This entry tracks a search over biaxial strain in the (001) plane for Si5SnC2 (Cm). The target is a mean nearest-neighbour distance of 2.044 Å within 0.002 Å, and each run uses PBE in GPAW. Only -3, -1.5, 0, +1.5 and +3 % are available as settings for the runs.

Run 1, at 0 %, comes out at 2.056 Å. Result too high at this point. It is known that stretching a crystal usually moves its atoms apart. Following that, −3 % was tried and gave 2.032 Å.

The target should fall at about −1.5 %, going by a straight line through the last two runs. −1.5 % is the nearest available choice and gives 2.044 Å. That is within tolerance, so the search stops here.